Calculations with PBEsol in Quantum ESPRESSO 7.5 were run to find the strain along [001] under uniaxial stress that brought the longitudinal speed of sound of Al2InBN4 (P-42m) to 8.769 km/s within 0.005 km/s. Runs were possible only at -2, -1, 0, +1 and +2 %.

A first calculation at 0 % returned 8.746 km/s. The first value was below the target. A probe at -1 % was made next and yielded 8.769 km/s. This was within the tolerance, and the search ended after two runs.